**Locating a prescribed minimum direct gap within crystals that contain sulfur**

Among 14 crystals that contain sulfur, the search looks for a minimum direct gap of 1.31 eV, allowing 0.05 eV. Each candidate is calculated separately with PBE in Quantum ESPRESSO 7.5. From earlier calculations, the formation energy is known for each candidate. The values are:

```
candidate	structure	formation energy (eV/atom)
Mg3Cd2TeS4	R3m	-1.018
Zn3Te2S	I-4m2	-0.525
NaBS2	R3m	-0.309
SrS	rock salt	-2.170
MgCd5Se3S3	P3m1	-0.748
Zn2Cd3S5	R3m	-0.682
Mg4TeSeS2	R3m	-1.204
Pb5TeS4	C2/m	-0.506
ZnHgS2	P3m1	-0.431
ZrS2	I4_1/amd	-1.469
BaZn4Pb7S12	Pm	-0.715
Cd4TeSe2S	Pm	-0.558
CsReS4	I4_1/amd	-0.607
Cd3Se2S	Imm2	-0.624
```

The search is guided by earlier results for crystals that contain sulfur, in which a higher formation energy mostly came with a smaller minimum direct gap. For Zn3Te2S, the first candidate, the minimum direct gap is 1.00 eV. Below target, so the next candidate is MgCd5Se3S3, with a lower formation energy of -0.748 eV/atom. It gives 0.79 eV. Contrary to the rule of thumb, MgCd5Se3S3 lies further from the target. Factors other than the formation energy play a part. The search goes on. Since the value is below the target, the search moves to a lower formation energy. Mg4TeSeS2, at -1.204 eV/atom, yields 1.34 eV. The target is met by Mg4TeSeS2, at 1.34 eV, after three runs.